The study seeks the biaxial strain in the (100) plane at which W2Se3S (Cm) has an effective hole mass of 0.70 mₑ, within 0.02 mₑ. We run PBE+D3(BJ) in GPAW 26.7.0 to find it. Runs are available at -3, -1.5, 0, +1.5 and +3 % and at no other setting.

The search begins at +3 %, which gives 0.65 mₑ.

With the first run at an end setting already too low, the search continues in the one direction left open. It tries +1.5 % and obtains 0.70 mₑ.

The value is close enough to the target, so the search concludes after two runs.